**Finding the share of Co replaced by Ru that gives Co (fcc) a chosen lattice parameter a**

What share of Co replaced by Ru brings the lattice parameter a of Co (fcc) to 3.804 Å? We accept anything within 0.010 Å and find it with PET-OMat-S calculations in UPET. The list of possible settings is short: 0, 25, 50, 75 and 100 %. Nothing outside that list can be run.

A first run at 50 % gives 3.651 Å. The result is too low, and we need a second point to know which way to move. At 100 % we get 3.810 Å. That is within the tolerance of the target, so the search ends here. Interpolating between the runs, the value of exactly 3.804 Å would sit at about 98.1 %.